You wanted to know which of the 12 crystals of space group Pmmm that contain carbon has a lattice parameter a of 3.09 Å, within 0.02 Å. Since the lattice parameter a has to be calculated for one candidate at a time, I ran them one after another with PET-OMat-S in UPET. The mean atomic mass, which did not need calculating, is given for each candidate in the table below.

| candidate | mean atomic mass (u) |
|---|---|
| Hf2TaNbC4 | 84.86 |
| Fe3Co3Pb2C2 | 78.28 |
| Cr3NiC4 | 32.84 |
| HfTa3C4 | 96.17 |
| TaNbCr4C6 | 46.16 |
| VCr3C4 | 31.87 |
| YHfC4 | 52.57 |
| Ta2NbCr3C6 | 56.91 |
| TiTa2VC4 | 63.59 |
| Cr3FeC4 | 32.48 |
| ZrNbCN | 52.54 |
| NbCr5C6 | 35.41 |

Among crystals of space group Pmmm that contain carbon, a higher mean atomic mass has mostly gone with a larger lattice parameter a in earlier results, which helped decide which candidate to try.

To begin with I took Fe3Co3Pb2C2, which gave 3.89 Å. Being too high, the result pointed to a crystal with a lower mean atomic mass. That was VCr3C4, at 31.87 u, with a result of 2.89 Å. The last two results, joined by a straight line, point to a mean atomic mass of about 41.15 u. Among the remaining crystals TaNbCr4C6 is closest, with 46.16 u, and it gave 3.02 Å. From a straight line through the last two results I estimated a mean atomic mass of about 53.85 u, and YHfC4, at 52.57 u, was the closest one still untried. Its result was 2.72 Å. YHfC4 did not behave as the rule of thumb suggested and moved the result away from the target. Evidently the mean atomic mass is not the whole story, and I kept going. To bring the value up, the next candidate needed a higher mean atomic mass, so I took TiTa2VC4 (63.59 u), which gave 3.10 Å. That makes this crystal the one being looked for, and the search stops here.